Runs with PBE+D3(BJ) in VASP 6.6.1 are used to pin down the biaxial strain in the (0001) plane at which the mean nearest-neighbour distance of CdCl2 (R-3m) equals 2.6798 Å, to within 0.0020 Å. For reference, the available settings are 0, +1.5, +3 and +4.5 %, and no others.

We begin at +4.5 %, which gives 2.6914 Å. Current result too high. Physically, stretching a crystal usually moves its atoms apart. That points towards +3 %, which returns 2.6785 Å.

This meets the target of 2.6798 Å to within the tolerance, and the search ends. Exactly 2.6798 Å would fall at about +3.15 %, interpolating between the runs.